I wanted to find out which of 12 crystals that contain aluminium had a band gap of 1.2 eV, within 0.2 eV. The candidates were calculated one at a time with WC in FLEUR. The atomic positions and cell shapes came from an earlier relaxation with PBEsol.

The following table lists the candidates with their mean atomic mass, which did not need to be calculated.

```json
[
  {"candidate": "AlGaIn2As2P2", "structure": "Fmm2", "mean atomic mass (u)": 67.3},
  {"candidate": "AlBO3", "structure": "R-3c", "mean atomic mass (u)": 17.2},
  {"candidate": "ScAl3O6", "structure": "R3", "mean atomic mass (u)": 22.2},
  {"candidate": "AlCd2Ni", "structure": "Pm", "mean atomic mass (u)": 77.6},
  {"candidate": "Y2AlN3", "structure": "P-3m1", "mean atomic mass (u)": 41.1},
  {"candidate": "Sc3AlIn2N6", "structure": "C2/m", "mean atomic mass (u)": 39.6},
  {"candidate": "AlCuRh", "structure": "Pmmm", "mean atomic mass (u)": 64.5},
  {"candidate": "Al2InN3", "structure": "Immm", "mean atomic mass (u)": 35.1},
  {"candidate": "Na2AlCoO4", "structure": "C2/m", "mean atomic mass (u)": 24.5},
  {"candidate": "AlB3P4", "structure": "P-43m", "mean atomic mass (u)": 22.9},
  {"candidate": "Al2CuAg2", "structure": "I4/mmm", "mean atomic mass (u)": 66.7},
  {"candidate": "Al5GaN6", "structure": "C2/m", "mean atomic mass (u)": 24.1}
]
```

The choice was guided by earlier results for crystals that contain aluminium, in which a higher mean atomic mass was mostly found together with a smaller band gap.

I started with Y2AlN3, which gave 0.4 eV.

Since the result was below the target, I moved to a lower mean atomic mass and took Sc3AlIn2N6 (39.6 u). This gave 1.1 eV.

This crystal was therefore the one sought, found after two runs.